**Screening crystals that contain antimony by band gap**

Among 14 crystals that contain antimony, one with a band gap of 0.54 eV to within 0.06 eV is sought. Each candidate in turn is calculated with TPSS in VASP. The geometries come from an earlier relaxation with PBEsol.

The following table gives the known mean atomic mass of every candidate.

```
candidate         structure  mean atomic mass (u)
MnNiSb         half-Heusler                 78.46
NbSbO4               P2_1/c                 46.44
Fe2Sb2PS                 Pm                 69.71
GaInSbN                 R3m                 80.08
Na2Mn2SbAs             P4mm                 58.76
Al3Ga2BSb6               Cm                 80.15
GaInSbAs               Pmm2                 95.31
Si3Ge3Sb8                Pm                 91.16
Ta3SbO10               P4mm                 58.90
Al2GaSb2As             Imm2                 73.69
InAuSb2                P3m1                138.83
Al2BSbAs2              Imm2                 56.06
AlIn2SbP2             I-4m2                 73.39
Al4GaInSb2As4            Cm                 69.64
```

The choice of candidates rests on earlier results for crystals that contain antimony: in these, a higher mean atomic mass usually comes with a smaller band gap.

1. MnNiSb is taken first, with a result of 0.00 eV.
2. This is too low, so a crystal with a lower mean atomic mass comes next: Ta3SbO10, with a mean atomic mass of 58.90 u. It gives 1.60 eV.
3. By a linear estimate, a mean atomic mass of about 71.86 u should meet the target. Among the remaining crystals, AlIn2SbP2 lies nearest with 73.39 u. Its result is 0.57 eV.

With this result the search is complete after three runs, and this crystal is the one sought.